Going through germanium vacancies to match a defect formation energy

Let's search 10 germanium vacancies for one whose defect formation energy comes to 2.4 eV, within 0.2 eV, calculating one candidate at a time with PBE in GPAW.

The table below lists the maximum shift of a host atom of each candidate, known from earlier calculations.

| candidate | crystal structure | defect | max. shift of a host atom (Å) |
|---|---|---|---|
| Ti2SiGe | Pmmm | Ge vacancy, cell of 31 atoms | 0.099 |
| Si2GeC3 | P3m1 | Ge vacancy, cell of 23 atoms | 0.178 |
| GeSnSe4 | – | Ge vacancy, sheet, cell of 35 atoms | 2.305 |
| Si2Ge | Pm | Ge vacancy (site 4 of 4), cell of 23 atoms | 0.294 |
| Ge7Pb | P3m1 | Ge vacancy (site 4 of 7), cell of 31 atoms | 2.157 |
| SiGe7 | P-42m | Ge vacancy (site 1 of 3), −1.5% biaxial strain in the (001) plane, cell of 31 atoms | 0.522 |
| Ge7Te4SeS2 | Cm | Ge vacancy (site 3 of 7), cell of 41 atoms | 0.345 |
| Si7Ge5 | Cm | Ge vacancy (site 2 of 5), cell of 23 atoms | 0.412 |
| GeSnO4 | Pmn2_1 | Ge vacancy, cell of 23 atoms | 0.336 |
| Nb3Ge | Pm-3n | Ge vacancy, cell of 31 atoms | 0.025 |

Earlier results for germanium vacancies show that those with a larger maximum shift of a host atom mostly have a lower defect formation energy, so we use that to choose.

Our first calculation is for the Ge vacancy in Si2Ge, which comes to 3.0 eV. The result exceeds the target, and the search turns to a larger maximum shift of a host atom. The choice is the Ge vacancy in Si7Ge5, at 0.412 Å, which yields 2.7 eV. That is too high, so a crystal with a larger maximum shift of a host atom comes next: the Ge vacancy in SiGe7, with a maximum shift of a host atom of 0.522 Å. It gives 2.4 eV. So this is the crystal we were looking for.